Which of 11 crystals that contain silicon has a maximum zone-centre phonon frequency without LO shift of 809.6 cm⁻¹, within 20.0 cm⁻¹? To answer this, candidates are calculated one after another using PBEsol in the unnamed plane-wave code.

For each candidate, the mean atomic mass is available in advance, as follows.

\begin{tabular}{lr}
\hline
candidate & mean atomic mass (u) \\
\hline
VSiC2 (P6\_3mc) & 25.76 \\
Si3Sn2 (Cm) & 64.33 \\
SiGePb6O2 (P4/mmm) & 137.59 \\
SiGePb2O8 (Cmm2) & 53.59 \\
WMoSi (half-Heusler) & 102.62 \\
CaZnSi2O6 (C2/c) & 25.76 \\
Ge2SiN4 (Cc) & 32.77 \\
SnSiO4 (P2\_1/c) & 35.13 \\
Mg2SiGeO6 (C2/m) & 24.53 \\
Ti2SiGe (P2/m) & 49.11 \\
TiSiC (Cmmm) & 29.32 \\
\hline
\end{tabular}

Earlier results for crystals that contain silicon show that those with a higher mean atomic mass mostly have a lower maximum zone-centre phonon frequency without LO shift, and this guides the choice of candidates.

1. The first candidate is Ge2SiN4, whose maximum zone-centre phonon frequency without LO shift comes out at 884.2 cm⁻¹.
2. This is too high, so a crystal with a higher mean atomic mass comes next: SnSiO4, whose mean atomic mass is 35.13 u. It gives 819.0 cm⁻¹.

This meets the target of 809.6 cm⁻¹ to within tolerance, and the search among the crystals ends.